We are looking for a crystal among 14 crystals that contain aluminium whose band gap is 7.8 eV to within 0.1 eV. The band gap is calculated for one candidate after another, using GLLB-SC in GPAW. Before these calculations, the structures had been relaxed with another method, r2SCAN. To guide the search, we can use the mean atomic mass of each candidate, which is already known and given in the table.

| candidate | structure | mean atomic mass (u) |
|---|---|---|
| AlIn3As4 | P-43m | 83.9 |
| Al3InP4 | Pmm2 | 40.0 |
| Al2InP3 | Pmm2 | 43.6 |
| AlIn2N3 | Cc | 49.8 |
| Sc2AlInN4 | C2/m | 36.0 |
| AlN | rock salt | 20.5 |
| AlGa3P4 | P-43m | 45.0 |
| Al2GaP3 | P3m1 | 36.1 |
| AlGa2P3 | Cm | 43.2 |
| Al3InAs4 | Amm2 | 61.9 |
| ScAlGa2N4 | Pm | 33.4 |
| GaAlP2 | P3m1 | 39.7 |
| GaAlN2 | Cm | 31.2 |
| AlAs | P4_2/mnm | 51.0 |

For crystals that contain aluminium, earlier results show that the mean atomic mass and the band gap mostly move in opposite directions, so that a higher mean atomic mass goes with a smaller band gap. We used this trend to pick the next candidate. We begin the search with AlGa2P3 and obtain a band gap of 2.5 eV. We need to bring the value up, so the next crystal should have a lower mean atomic mass. We pick AlN (20.5 u) and get 7.8 eV. This crystal fulfils the target of 7.8 eV. It is the one we were looking for, found after two runs.